**Screening crystals of space group P4/m for a chosen longitudinal speed of sound**

Among 8 crystals of space group P4/m, one with a longitudinal speed of sound of 6.832 km/s is sought. The tolerance is 0.080 km/s. Candidates are calculated one after another with SevenNet-l3i5 in SevenNet 0.13.0. The following table gives the mean atomic mass of each candidate, known beforehand.

| candidate | mean atomic mass (u) |
|---|---|
| Fe2CoNi2 | 58 |
| Li2TaNbO6 | 38 |
| Li2NbBiO6 | 41 |
| Cr4FeCoB4 | 37 |
| Li2NbSbO6 | 32 |
| Sr2HfSnO6 | 57 |
| Na2TaNbO6 | 42 |
| Li2NbVO6 | 25 |

The choice of candidates is guided by earlier results. For crystals of space group P4/m, those with a higher mean atomic mass mostly have a lower longitudinal speed of sound.

A first calculation for Fe2CoNi2 yields a longitudinal speed of sound of 5.863 km/s. Too low a value calls for a lower mean atomic mass. The next candidate is Na2TaNbO6, at 42 u. The result is 6.813 km/s. This value is close enough to the target. No further crystal is checked.